Using PET-OMat-S in UPET, we calculate the longitudinal speed of sound of 10 crystals of three elements one at a time until one reaches 6.0 km/s, within 0.1 km/s. Each candidate has already had its mean nearest-neighbour distance calculated, and these earlier results are summarised below.

```json
[
  {"candidate": "Si8Ge3C5", "structure": "Cm", "mean nearest-neighbour distance (Å)": 1.9966},
  {"candidate": "GaIrRe6", "structure": "P4/mmm", "mean nearest-neighbour distance (Å)": 2.7457},
  {"candidate": "AlCu2Ag", "structure": "P2/m", "mean nearest-neighbour distance (Å)": 2.6694},
  {"candidate": "ZrHf3N4", "structure": "R-3m", "mean nearest-neighbour distance (Å)": 2.2610},
  {"candidate": "TiMn2Mo", "structure": "Heusler", "mean nearest-neighbour distance (Å)": 2.5750},
  {"candidate": "Ta2Nb3N5", "structure": "P-6m2", "mean nearest-neighbour distance (Å)": 2.2360},
  {"candidate": "Mg2MnB6", "structure": "C2/m", "mean nearest-neighbour distance (Å)": 1.9470},
  {"candidate": "Fe2CoNi", "structure": "Cmcm", "mean nearest-neighbour distance (Å)": 2.4275},
  {"candidate": "Ti2CoCu", "structure": "P4mm", "mean nearest-neighbour distance (Å)": 2.5496},
  {"candidate": "Al2BiAs", "structure": "P3m1", "mean nearest-neighbour distance (Å)": 2.5700}
]
```

For crystals of three elements, earlier results indicate that the mean nearest-neighbour distance and the longitudinal speed of sound mostly move in opposite directions, with a larger mean nearest-neighbour distance going with a lower longitudinal speed of sound. We let this guide the search.

The search starts with Ta2Nb3N5, for which the result is 7.6 km/s.

That is too high, so the next candidate should have a larger mean nearest-neighbour distance: Fe2CoNi, with 2.4275 Å, which gives 5.6 km/s.

The value is too low. A smaller mean nearest-neighbour distance should help, so we take ZrHf3N4, whose mean nearest-neighbour distance is 2.2610 Å, and obtain 6.0 km/s.

This is the crystal we were looking for, so the search ends here after three runs.